### WSeS (P-3m1): uniaxial stress against strain along [11-20] under uniaxial stress

We seek the strain along [11-20] under uniaxial stress at which WSeS (P-3m1) has a uniaxial stress of 2.52 GPa, to within 0.30 GPa. The uniaxial stress is calculated with GFN1-xTB using tblite 0.8.0. Consider only -1.5, -0.75, +0.75 and +1.5 %, since runs at any other setting are not possible here.

The run at -0.75 % returns -1.45 GPa.
The value so far is too low. Since more stretching needs more tensile stress, the next setting is +1.5 %. It gives 2.62 GPa.
Since this agrees with the target 2.52 GPa within the tolerance, the search stops here.